Screening crystals that contain zirconium for a target Young's modulus

Among 15 crystals that contain zirconium, a crystal is sought whose Young's modulus lies within 10.0 GPa of 448.5 GPa. The Young's modulus is obtained candidate by candidate from PET-MAD-S 1.6 calculations in UPET. The volume per atom of each candidate is known from earlier calculations and is listed below.

\begin{tabular}{lrr}
\hline
candidate & structure & volume per atom (Å³) \\
\hline
ZrHf2W3N6 & P3 & 11.64 \\
ZrHf5C5N & Cm & 12.46 \\
ZrSnS4 & Imma & 23.96 \\
Zr5HfN6 & C2/m & 12.08 \\
Zr4HfN5 & R-3m & 12.07 \\
ZrCu2WO6 & R-3 & 11.20 \\
ZrV5CN5 & P3m1 & 9.14 \\
MgZr2Ti & P4/mmm & 21.68 \\
Zr4W3N7 & C2/m & 11.49 \\
ZrNbN2 & Fd-3m & 11.48 \\
ZrTaGe2 & Pmmm & 17.86 \\
ZrNb3WC5 & R3m & 11.41 \\
ZrTa4C5 & R-3m & 11.47 \\
ScZr2HfCu4Si8 & I4mm & 15.38 \\
ZrHf4N5 & R-3m & 11.74 \\
\hline
\end{tabular}

The choice among the candidates draws on earlier results for crystals that contain zirconium, in which those with a larger volume per atom mostly have a lower Young's modulus.

The first candidate is ZrHf4N5, whose Young's modulus comes out as 328.2 GPa. The result lies below the target. Accordingly, ZrV5CN5 was selected, whose volume per atom of 9.14 Å³ is smaller. Its calculation yielded 441.5 GPa. This crystal is therefore the one sought, and the search is concluded after two runs.